At which share of Si replaced by Sn does the band gap of TiSi3O8 (P3m1) reach 4.3 eV, within 0.1 eV? We answer this with PBEsol calculations in GPAW. The available runs cover 0, 33.3, 66.7 and 100 %, and no other settings.

At 100 %, the first calculation gives 2.4 eV. With 66.7 %, the next run gives 3.0 eV. This is the only direction left, because the first run used the last setting at one end of the range and its value was too low. The result moved the right way without reaching the target. A run further on, at 33.3 %, gives 3.5 eV. The direction was right, the step too small. At 0 %, further along, the result is 4.3 eV. The result is within the tolerance, and the search is finished after four runs.